We want the pressure at which HfSnO3 (cubic perovskite) has a density of 8.51 g/cm³, with a tolerance of 0.03 g/cm³. Each run is a PBEsol calculation in VASP 6.6.1. The available settings are 0, 3, 6 and 12 GPa. Values between them cannot be run.

At 0 GPa, the first run gives 8.35 g/cm³. The next run uses 6 GPa and gives 8.61 g/cm³. This choice follows from two facts: the value so far is too low, and pressure raises the density.

The linear estimate from the last two runs is about 3.7 GPa. At 3 GPa, the nearest available setting, the result is 8.49 g/cm³. The value is close enough to the target of 8.51 g/cm³, so no further run is needed.